Using VASP with r2SCAN, candidates from 10 crystals of three elements are calculated one by one until the Debye temperature matches 338.69 K within 9.00 K. The mean atomic mass of each candidate is already known and is listed below:

| candidate | structure | mean atomic mass (u) |
|---|---|---|
| Sr4H7F | P-43m | 31 |
| Sc2GaN3 | I4/mmm | 34 |
| YScO3 | R-3 | 36 |
| Cd2SnO4 | spinel | 58 |
| Al2InAs3 | Imm2 | 66 |
| Sr2CuO3 | Immm | 48 |
| ScVO4 | Cmcm | 27 |
| CaMg3Se4 | Pm-3m | 54 |
| Pb4Te3Se | Pmmm | 161 |
| Al3GaP4 | Pm | 34 |

The choice is guided by earlier results for crystals of three elements, where a lower Debye temperature is mostly found together with a higher mean atomic mass.

First, Sr4H7F is calculated, giving 385.50 K. The result is too high, so the search moves to a higher mean atomic mass. For Sr2CuO3, with 48 u, the value is 452.57 K. Contrary to the rule of thumb, the result for Sr2CuO3 lies further from the target, which shows that mean atomic mass is not all that matters. We carry on. With the value above the target, Al2InAs3 is chosen for its higher mean atomic mass of 66 u. It yields 338.64 K. That is within the tolerance, so this crystal is the answer, found after three runs.